**Dependence of the volume per atom of TlW3O9 (P6mm) on the biaxial strain in the (10-10) plane**

This section determines the biaxial strain in the (10-10) plane that brings the volume per atom of TlW3O9 (P6mm) to 13.53 Å³, to within 0.04 Å³, using PBE as implemented in VASP 6.6.1. Calculations are available only at the settings -3.6, -2.4, -1.2 and 0 %.

The initial run is made at -2.4 % and gives 13.78 Å³. It is established that stretching a crystal usually gives it more volume. Since the value so far is too high, the search moved to -3.6 %, where the calculation gave 13.51 Å³. This is close enough to the target of 13.53 Å³, and the search stops.